# Screening indium vacancies in crystals that contain nitrogen for a given defect formation energy

The question here is which of 13 indium vacancies in crystals that contain nitrogen has a defect formation energy of 4.61 eV, within 0.20 eV. The defect formation energy was calculated with PET-OMat-S in UPET 0.3.1, for one candidate at a time. The following table lists the outward shift of the neighbours of each candidate, taken from earlier calculations.

| candidate | crystal structure | defect | mean outward shift of neighbours (Å) |
|---|---|---|---|
| Al3In3P2N4 | P3m1 | In vacancy (site 2 of 3), cell of 35 atoms | -0.41 |
| Al3Ga3In2N8 | Pm | In vacancy (site 1 of 2), cell of 31 atoms | 0.16 |
| AlIn3N4 | R3m | In vacancy (site 1 of 3), cell of 31 atoms | 0.18 |
| In2PN | R3m | In vacancy (next to 1 N), cell of 27 atoms | 0.08 |
| Sc2Al2InN5 | R-3m | In vacancy, cell of 39 atoms | 0.08 |
| Ca4In2N | I4_1/amd | In vacancy, cell of 27 atoms | 0.02 |
| AlGaIn4N6 | Cm | In vacancy (site 1 of 4), cell of 35 atoms | 0.20 |
| Al2GaInN4 | P-42m | In vacancy, cell of 31 atoms | 0.05 |
| ScInN2 | P2/m | In vacancy (site 2 of 2), cell of 23 atoms | 0.10 |
| GaIn7N8 | P3m1 | In vacancy (site 5 of 7), cell of 47 atoms | 0.23 |
| AlIn2Sb2N | P3m1 | In vacancy (4-fold site), cell of 23 atoms | -0.49 |
| Sc2AlInN4 | Pmm2 | In vacancy, −1.6% biaxial strain in the (001) plane, cell of 31 atoms | 0.03 |
| InAlN2 | P3m1 | In vacancy (site 1 of 3), cell of 35 atoms | 0.10 |

Among indium vacancies in crystals that contain nitrogen, a larger outward shift of the neighbours mostly goes with a higher defect formation energy, according to earlier results. This guides which candidate to try next. For the first candidate, the In vacancy in InAlN2, the calculation yields a defect formation energy of 5.75 eV. This is too high, so the next candidate should have a smaller outward shift of the neighbours. We chose the In vacancy in Sc2AlInN4, with an outward shift of the neighbours of 0.03 Å, which gives 3.70 eV. Fitting a straight line to the last two results gives an outward shift of the neighbours of about 0.06 Å for the target. The next candidate is the In vacancy in Al2GaInN4 (0.05 Å), the nearest one remaining, which gives 5.64 eV. The search did not yield a suitable crystal for the target of 4.61 eV. Based on the values obtained and the rule used to choose candidates, such a crystal should have an outward shift of the neighbours between 0.03 Å and 0.05 Å. There is no untried candidate in this range. The nearest value was that of the In vacancy in Sc2AlInN4, 3.70 eV.